### Finding a wanted maximum atomic spin moment within crystals of space group P3m1

The aim was to find which of 11 crystals of space group P3m1 had a maximum atomic spin moment of 0.9 μB, within 0.1 μB. The maximum atomic spin moment was calculated for one candidate at a time with PBE in CP2K 2026.2. Before these calculations, the structures were relaxed with rev-vdW-DF2. For reference, the candidates' densities of states near the Fermi level from earlier calculations were as follows.

| candidate | DOS within 0.2 eV of the Fermi level (states/eV per atom) |
|---|---|
| ReSnS4 | 0.41 |
| TiVSnSe6 | 0.38 |
| Ti2CrSe4S2 | 0.40 |
| ReMoSeS3 | 0.48 |
| ZrReSnSe6 | 0.37 |
| TiSi2SnC2 | 0.45 |
| Cr2PtTe4Se2 | 0.41 |
| ZrVSnSe6 | 0.37 |
| VWSe2S2 | 0.23 |
| PdReSe2S2 | 0.95 |
| VSnTe3Se | 0.42 |

The search drew on earlier results for crystals of space group P3m1, in which a higher density of states near the Fermi level mostly coincided with a smaller maximum atomic spin moment.

The first calculation, for PdReSe2S2, returned 0.0 μB.

The result lay below the target. The next candidate, ReMoSeS3, had a lower density of states near the Fermi level (0.48 states/eV per atom) and gave 0.5 μB.

Since the value fell short of the target, ReSnS4 was chosen for its lower density of states near the Fermi level of 0.41 states/eV per atom. Its result was 0.9 μB.

This was the crystal sought, and the search for 0.9 μB ended after three runs.